The question is which of 9 elemental crystals has a Drude plasma energy within 0.200 eV of 6.417 eV. r2SCAN calculations in the unnamed code are done for one candidate at a time. For each candidate, the Fermi velocity is already known from earlier calculations and is shown in the table.

| candidate | mean Fermi velocity (×10⁵ m/s) |
|---|---|
| Al (hcp) | 15.339 |
| Nb (Fddd) | 5.842 |
| Ir (P4_2/mnm) | 3.815 |
| Ir (hcp) | 5.494 |
| Al (fcc) | 15.382 |
| In (I4/mmm) | 16.761 |
| Nb (fcc) | 5.386 |
| Ir (fcc) | 8.159 |
| Nb (bcc) | 5.784 |

For elemental crystals, earlier results indicate that the Drude plasma energy is mostly higher when the Fermi velocity is higher. This rule guided the next choice.

1. The search begins with Al (hcp), which gives 12.724 eV.
2. Because the result is too high, Ir (P4_2/mnm) is calculated next, as its Fermi velocity of 3.815 ×10⁵ m/s is lower. It gives 6.531 eV.

The search ends here, as this crystal fits the target. In total, two runs were made.